Crystals that contain gallium selected by mean nearest-neighbour distance

Among 9 crystals that contain gallium, one with a mean nearest-neighbour distance of 2.3537 Å within 0.0100 Å is sought. Candidates are calculated one after another using SevenNet-0+D3(BJ) in SevenNet 0.13.0.

The following table gives the known mean atomic mass of every candidate.

```
candidate   structure  mean atomic mass (u)
GaInSe2            Cm                 85.62
GaInP2         Pmc2_1                 61.62
AgGaS2          I-42d                 60.43
AlGaSbAs           Cm                 73.35
GaS            P6_3mc                 50.89
GaInTe2        P6_3mc                109.94
GaIn3TeSe3         Cm                 97.34
AlGa4As5          R3m                 68.05
GaIn3Se4           Pm                 91.26
```

Earlier calculations on crystals that contain gallium indicate that mean atomic mass and mean nearest-neighbour distance mostly rise together: a higher mean atomic mass usually accompanies a larger mean nearest-neighbour distance. The candidates are chosen accordingly. The search begins with AlGa4As5, whose mean nearest-neighbour distance comes out as 2.4551 Å. As the result exceeds the target, the next candidate has a lower mean atomic mass. This is GaS, at 50.89 u, which gives 2.3387 Å. Since the result is too low, AgGaS2 is chosen next for its higher mean atomic mass (60.43 u). Its calculation yields 2.3498 Å. With its result inside the tolerance, this crystal is the one sought, and no further candidates are examined.